# Searching among crystals that contain iridium for a target maximum zone-centre phonon frequency without LO shift

Calculations with PET-OMAD-S in UPET are used to identify which of 16 crystals that contain iridium has a maximum zone-centre phonon frequency without LO shift of 180 cm⁻¹, to within 10 cm⁻¹. They are done one candidate at a time.

For all candidates, the mean atomic mass is known in advance:

| candidate | structure | mean atomic mass (u) |
|---|---|---|
| ZrTiIr4 | F-43m | 151 |
| Hf2TiIrSi4 | Pm | 89 |
| PdIrGe | P4/nmm | 124 |
| IrMo | Pmma | 144 |
| Li3Zr2Ir3B | R3m | 88 |
| IrSbSe | P2_13 | 131 |
| IrSe2 | Pa-3 | 117 |
| Lu4Ag2AuIr | R-3m | 163 |
| Hg2Ir | P4/mmm | 198 |
| NiIr11 | P-6m2 | 181 |
| Al3Cu3Ir2 | P3m1 | 82 |
| Ga2CuIr | P4/mmm | 99 |
| PtIrW2 | Pmm2 | 189 |
| AgIrSi2 | Pmn2_1 | 89 |
| PtIrMo6 | Pm-3 | 120 |
| Al7Cu3Ir2Ru2 | P4mm | 69 |

Earlier results for crystals that contain iridium show that those with a higher mean atomic mass mostly have a lower maximum zone-centre phonon frequency without LO shift. This guides the choice of the next candidate.

Starting with ZrTiIr4, the maximum zone-centre phonon frequency without LO shift is found to be 280 cm⁻¹. Too high. We move to a higher mean atomic mass and take NiIr11, whose mean atomic mass is 181 u. The result is 259 cm⁻¹. Since the value lies above the target, Hg2Ir follows, with its higher mean atomic mass of 198 u. It yields 187 cm⁻¹. This crystal is therefore the one that was sought, and the search ends here.